The question here is which pressure gives KLiBi2O6 (R32) a mean nearest-neighbour distance of 2.07 Å, within 0.01 Å. It is answered by a series of PBEsol calculations in VASP 6.6.1. Calculations are available only at the settings 0, 3, 6, 9 and 12 GPa.

The search begins at 0 GPa, where the result is 2.15 Å. It is established that pressure usually brings the atoms closer together. Since the value so far is too high, the search moved to 3 GPa, where the calculation gave 2.13 Å. The last two results, joined by a straight line, point to about 12.0 GPa. Since the nearest available setting is 12 GPa, the next run is made there. It gives 2.07 Å. Since this value is within the tolerance of the target value, no further runs are needed.